### Search over number of layers for a target band gap in MoS2 (P6_3/mmc)

Calculations with r2SCAN in VASP were run to find the number of layers that brought the band gap of MoS2 (P6_3/mmc) to 1.149 eV within 0.040 eV. Structural relaxation had been done separately, with PBE+D3(BJ). The available runs covered 1, 2, 3 and 4 layers, and nothing in between or beyond.

A first calculation at 1 layer returned 1.902 eV. The initial setting was at one end of the range, and the result was too high. All remaining candidates lay on one side of it. The next run used 3 layers and gave 1.126 eV. The tolerance was met, and the search ended here.